**A target effective electron mass among crystals of space group Imm2**

Among 10 crystals of space group Imm2, we look for one with an effective electron mass of 0.12 mₑ, to within 0.02 mₑ. Calculations use r2SCAN+rVV10 in the unnamed plane-wave code, one candidate per run. From earlier calculations, the band gap of each candidate is already known:

| candidate | band gap (eV) |
|---|---|
| Cd4HgS5 | 1.08 |
| Ga3SbAsP | 0.71 |
| In3As2P | 0.41 |
| InB3N4 | 0.43 |
| MgZnAl2Ga2O8 | 4.31 |
| ZnCd2S3 | 1.75 |
| Si3GeSn4O16 | 2.71 |
| SrHf2PbO6 | 3.92 |
| Mg5TeSe3S | 2.37 |
| Zn5TeSe3S | 1.60 |

We choose candidates with one rule in mind: in earlier results for crystals of space group Imm2, those with a larger band gap mostly had a larger effective electron mass.

Candidate one: Si3GeSn4O16. Result: 0.29 mₑ.

The value is above the target. A smaller band gap is therefore sought, and ZnCd2S3 (1.75 eV) is calculated next, giving 0.16 mₑ.

The linear estimate from the last two results points to a band gap near 1.45 eV. The nearest remaining crystal is Zn5TeSe3S (1.60 eV), which gives 0.14 mₑ.

That matches the target within the tolerance. This crystal is the one we were looking for.